Here the task is to find which biaxial strain in the (001) plane gives WMoO6 (P4/n) a band gap of 2.03 eV, within 0.02 eV, and HSE06@PBE calculations in GPAW do the work. Before any of this, the structures had been relaxed with a different method, PBE. Now, runs can be done at 0, +0.5, +1 and +1.5 %, but not at any other setting.

We start at 0 %, which gives 2.16 eV. The first run lay at the limit of the available settings, and its value is too high. Of the settings left, +1 % is taken next. The result is 1.87 eV. Drawing a straight line through the last two points puts the target near +0.45 %, so we go to +0.5 %, the closest available setting, and get 2.02 eV. So we have hit the target of 2.03 eV within the tolerance, and it took three runs in total.